### Finding the right biaxial strain in the (0001) plane for a target density in Ta2C (CdI2 type)

Using PBEsol in VASP, I looked for the biaxial strain in the (0001) plane at which the density of Ta2C (CdI2 type) equals 15.611 g/cm³ to within 0.040 g/cm³. The settings available to me were limited to -2, -1, 0, +1 and +2 %.

At 0 %, the result is 15.182 g/cm³. So far the value was too low. It is well established that stretching a crystal usually lowers its density, so the next setting to try was -2 %, and it gave 15.618 g/cm³. That is close enough to the target of 15.611 g/cm³, so the search ends after two runs.